Among 13 crystals of two elements, a crystal is sought whose band gap is 4.28 eV, to within 0.30 eV. For this purpose the band gap is calculated candidate by candidate with HSE06 using VASP 6.6.1.

Values of the mean atomic mass, known beforehand for every candidate, are collected in the following table.

\begin{tabular}{lrr}
\hline
candidate & structure & mean atomic mass (u) \\
\hline
KCl & P6\_3/mmc & 37.3 \\
Ca2Si & antifluorite & 36.1 \\
InSb & zinc blende & 118.3 \\
HgTe & zinc blende & 164.1 \\
NaCl & I4/mmm & 29.2 \\
NaF & rock salt & 21.0 \\
TaN & rock salt & 97.5 \\
SiGe & wurtzite & 50.4 \\
BaTe & P6\_3/mmc & 132.5 \\
CsBr & zinc blende & 106.4 \\
SnO & P6\_3/mmc & 67.4 \\
KI & CsCl type & 83.0 \\
MgS & zinc blende & 28.2 \\
\hline
\end{tabular}

The selection makes use of the observation, from earlier results for crystals of two elements, that a higher mean atomic mass is mostly accompanied by a smaller band gap.

1. The calculation is first performed for NaF, yielding a band gap of 8.45 eV.
2. This result is too high, so a crystal with a higher mean atomic mass is taken next: TaN, with a mean atomic mass of 97.5 u. It gives 0.00 eV.
3. A straight line through the last two results places the target at a mean atomic mass of about 58.8 u. Of the candidates left, SiGe comes nearest, with 50.4 u, and it gives 0.98 eV.
4. Since the value falls short of the target, a candidate with a lower mean atomic mass is chosen, namely MgS (28.2 u). The calculation yields 4.50 eV.

With this, the crystal that was sought has been found.